The question here is which strain along [0001] under uniaxial stress brings the density of ZrTi2Cr2N5 (R3m) to 6.08 g/cm³, with a tolerance of 0.01 g/cm³. The runs were done with PET-OMat-S in UPET 0.3.1. Only the settings 0, +1, +2 and +3 % are available for runs.

The first run, at +3 %, gives 6.05 g/cm³.

Because stretching a crystal usually lowers its density, a value that is too low calls for +2 % next. This run gives 6.08 g/cm³.

This is within the tolerance, so the search ends here.